Share of Ta replaced by Zr needed for a given shear modulus of TaC (rock salt)

For TaC (rock salt), the share of Ta replaced by Zr is adjusted until the shear modulus comes to 227.61 GPa, within 3.00 GPa. The shear modulus is calculated with PBEsol in VASP. Runs are available only at 25, 50, 75 and 100 %.

The first run, at 50 %, gives 207.95 GPa.

The value is below the target. The direction is not yet known. A second run at 100 % gives 170.53 GPa.

A straight line through the last two runs reaches the target at about 24 %. The nearest available setting is 25 %. It gives 225.60 GPa.

This is within the tolerance of the target, so the search stops.

The runs are summarized in the table below. They appear in the order in which they were carried out.

| share replaced (%) | shear modulus (GPa) |
|---|---|
| 50 | 207.95 |
| 100 | 170.53 |
| 25 | 225.60 |